# Search over strain along [001] under uniaxial stress for a target volume per atom of SiO2 (rutile)

At which strain along [001] under uniaxial stress does the volume per atom of SiO2 (rutile) reach 8.05 Å³, within 0.01 Å³? MACE-MPA-0 calculations in MACE are used to find out. The accessible settings are limited to -3, -1.5, 0, +1.5 and +3 %.

We start at −1.5 % and obtain 8.08 Å³.

The search moves to −3 %, because the value is too high and stretching a crystal usually gives it more volume. The result there is 8.04 Å³. This meets the target within the tolerance, which ends the search.